For TiSiC2 (P6_3mc), the strain along [11-20] under uniaxial stress is to be found at which the transverse strain comes to -0.374 %, with a tolerance of 0.040 %. The runs are done with PBEsol in GPAW. Runs may be carried out at -1.5, -0.75, +0.75 and +1.5 %, and at no other settings.

A starting run at -0.75 % yields 0.197 %. Because a crystal that is stretched in one direction usually shrinks across it, a value that is too high indicates on which side the next setting should lie. The setting +1.5 % was taken and yielded -0.361 %. With this, the target of -0.374 % is met within the tolerance, and the search is ended.